**Finding a target minimum optical phonon frequency among crystals of two elements**

Goal: which of 9 crystals of two elements has a minimum optical phonon frequency of 211.4 cm⁻¹, within 7.0 cm⁻¹? Minimum optical phonon frequency calculated one candidate at a time, with r2SCAN in VASP 6.6.1.

Known from earlier runs: the volume per atom of each candidate. See the table.

\begin{tabular}{lr}
\hline
candidate & volume per atom (Å³) \\
\hline
CaCl2 (Pbcn) & 27.8 \\
ScSi (Cmcm) & 18.1 \\
InAu3 (Cu3Au type) & 18.4 \\
LaB2 (I4/mmm) & 19.3 \\
AgSn (NiAs type) & 23.2 \\
Ba3P (P6\_3/mcm) & 58.8 \\
BaI2 (Pnma) & 43.2 \\
VSi2 (Fddd) & 12.5 \\
CoSi2 (fluorite) & 12.5 \\
\hline
\end{tabular}

We pick using a trend seen before in crystals of two elements. Those with a larger volume per atom mostly have a lower minimum optical phonon frequency. The trend is not assumed beyond crystals of two elements.

First calculation, ScSi: 191.9 cm⁻¹. Too low a result points to a smaller volume per atom, and VSi2, at 12.5 Å³, is calculated next, yielding 208.1 cm⁻¹. This crystal is the one we wanted. Search done after two runs.